Biaxial strain in the (001) plane and the density of Al3GaIn2N6 (Cm)

Calculations with PET-OMat-S in UPET are used to find the biaxial strain in the (001) plane at which Al3GaIn2N6 (Cm) attains a density of 5.29 g/cm³, to within 0.01 g/cm³. Runs can be carried out at -2.25, -1.5, -0.75 and 0 %, and at no other setting.

The search begins at -2.25 %, where the result is 5.31 g/cm³. It is known that stretching a crystal usually lowers its density. As the result so far is too high, the search moves to -0.75 %, where the value is 5.21 g/cm³. Since the results at -2.25 % and -0.75 % bracket the target, -1.5 % is chosen next. The run gives 5.26 g/cm³. Between the neighbouring settings -2.25 % and -1.5 % the result passes the target of 5.29 g/cm³, yet neither value is within the tolerance. The best available approximation is -2.25 %, which gives 5.31 g/cm³. Linear interpolation places the target at roughly -1.95 %.